The goal here is to find the biaxial strain in the (0001) plane at which ScGaIn2O6 (R3) has a band gap of 2.16 eV, within 0.02 eV. We answer this with PBE, using VASP. Calculations are available at -1.2, 0, +1.2 and +2.4 % and at no other settings.

As a starting point, we take 0 %. The result is 2.20 eV. This is too high, and a single run does not show which way to go. So a second run is made at +2.4 %. It gives 1.94 eV. Since the results at 0 % and +2.4 % lie on either side of the target, we try +1.2 %, which lies between them. This gives 2.09 eV. The target 2.16 eV lies between the results for 0 % and +1.2 %, which are neighbouring settings, but neither result is within the tolerance. The closest is 0 %, with 2.20 eV. A straight line between the two results reaches the target at about +0.4 %.